Target effective hole mass among crystals that contain selenium

Which of 12 crystals that contain selenium has an effective hole mass of 0.829 mₑ, within 0.030 mₑ? The effective hole mass is calculated with PBE+D3(BJ) in Quantum ESPRESSO, one candidate at a time.

The band gap of each candidate is known from earlier calculations:

| candidate | structure | band gap (eV) |
|---|---|---|
| Al2Se2BrCl | Pmm2 | 1.216 |
| Zn5Se3S2 | I-4m2 | 1.562 |
| In3Se2S | Cm | 0.454 |
| GaInSe2 | P6_3mc | 0.397 |
| Sn2SeS3 | P3m1 | 0.606 |
| Al2GaIn3Se6 | Cm | 1.011 |
| BiSbTeSe2 | R3m | 0.343 |
| Bi4SeS3Cl4 | Pm | 1.713 |
| ZnHg2Se3 | C2 | 0.727 |
| LiAlSe2 | R-3m | 1.458 |
| In4Se3S | P-6m2 | 0.331 |
| As2Se3S11 | P-1 | 0.802 |

In earlier results for crystals that contain selenium, the effective hole mass is mostly larger where the band gap is larger. Candidates are chosen accordingly.

ZnHg2Se3 comes first and gives 0.665 mₑ. Too low. Next is Al2GaIn3Se6, whose band gap is larger at 1.011 eV, giving 0.304 mₑ. Al2GaIn3Se6 moved the result away from the target, so the band gap is not the only factor. The search continues. Since the value is too low, the search moves to a larger band gap: Bi4SeS3Cl4 (1.713 eV), giving 0.817 mₑ. With the result inside the tolerance of the target, this crystal is the one sought. The search took three runs.